Finding the right biaxial strain in the (010) plane for a target density in MgPdTe4 (P2_1/c)

For MgPdTe4 (P2_1/c), I searched for the biaxial strain in the (010) plane that sets its density to 6.395 g/cm³, within 0.006 g/cm³, using PET-MAD-S 1.6 in UPET 0.3.1. I could only run the calculations at -1, -0.5, 0, +0.5 and +1 %, so the answer has to come from those settings.

At -0.5 %, the result is 6.491 g/cm³. So far the value was too high. It is well established that stretching a crystal usually lowers its density, so the next setting to try was 0 %, and it gave 6.464 g/cm³. Drawing a straight line through the last two results, I expect the target near +1.28 %. I ran the closest available setting, +1 %, and got 6.392 g/cm³. That result lies within the tolerance, so three runs were all it took.